Among 11 crystals that contain zinc, a crystal with a formation energy of -0.4367 eV/atom, within 0.0800 eV/atom, was sought. The formation energy was calculated for one candidate at a time with r2SCAN+rVV10 in the unnamed plane-wave code. For all candidates, the mean atomic mass is already known and is given in the following table.

```
candidate  structure  mean atomic mass (u)
Mg2ZnCdS4     P4/mmm                    44
ZnCdO2        P4/mmm                    52
ZnSiSb2          R3m                    84
TiZn4SiO8      F-43m                    33
MgZnCd2O4       Amm2                    47
HfZn2SnO6         R3                    52
ZnO           P4/nmm                    41
ZnBe3Te3S        R3m                    63
ZnFeC2O6         R-3                    24
Ti2ZnSn         Pmmm                    70
ZnPbF4        Cmc2_1                    58
```

Within crystals that contain zinc, earlier results link a higher mean atomic mass to a higher formation energy in most cases. The candidates were chosen on this basis.

Starting with Mg2ZnCdS4, the formation energy comes out as -1.2277 eV/atom.

The value lies below the target. ZnBe3Te3S, whose mean atomic mass is higher at 63 u, was calculated next and gives -0.5832 eV/atom.

From a straight line through the previous two results, the target corresponds to a mean atomic mass of about 67 u. Ti2ZnSn, at 70 u, is nearest among those left. Its result is -0.3033 eV/atom.

The search was stopped after three runs. According to the results so far and the rule used to select candidates, the sought crystal should have a mean atomic mass in the range 63 u to 70 u. No untried candidate lies in this range, and the closest value obtained was -0.3033 eV/atom, for Ti2ZnSn.